### Search over biaxial strain in the (0001) plane for the volume per atom of SnS2 (CdI2 type)

Question: at which biaxial strain in the (0001) plane does the volume per atom of SnS2 (CdI2 type) reach 23.80 Å³, within 0.04 Å³? The answer is obtained from PBE+D3 calculations in SIESTA. Calculations are available only at -1.6, -0.8, 0, +0.8 and +1.6 %.

At 0 %, the calculation yields 23.59 Å³. The result is too low. The next setting, +1.6 %, was taken on the side indicated by the fact that stretching a crystal usually gives it more volume. It gave 23.94 Å³.

The straight line through the previous two results meets the target at roughly +0.96 %, so the next run is at +0.8 %, the closest setting available. It gives 23.79 Å³. This meets the target within the tolerance. No further runs were made.